# Screening crystals that contain indium for a chosen isotopically pure lattice thermal conductivity at 300 K

Which of 9 crystals that contain indium has an isotopically pure lattice thermal conductivity at 300 K of 41.5 W/(m K), within 1.0 W/(m K)? The search answers this by calculating one candidate at a time with PET-OMat-S+D3(BJ) in UPET.

Earlier calculations give the Debye temperature for every candidate. They are listed below.

```
candidate           elastic Debye temperature (K)
In5AsP4 (Imm2)                             274.34
Al2InAsP2 (I-4m2)                          371.54
AlGaIn2As4 (P-4m2)                         273.02
Al2InAsP2 (Imm2)                           374.83
YInN2 (P-4m2)                              306.43
AlGaIn2Sb4 (P-4m2)                         210.00
InN (wurtzite)                             383.27
GaInP2 (P3m1)                              336.24
AlGaIn2P4 (P-4m2)                          350.58
```

For crystals that contain indium, earlier results link Debye temperature and isotopically pure lattice thermal conductivity at 300 K. A higher value of one mostly comes with a higher value of the other. The choice of candidates follows this.

Candidate 1 is AlGaIn2As4, with an isotopically pure lattice thermal conductivity at 300 K of 15.7 W/(m K). This result is too low. A crystal with a higher Debye temperature is therefore next. This is GaInP2, with a Debye temperature of 336.24 K. It gives 40.5 W/(m K). This value is close enough to the target. No further crystal is checked.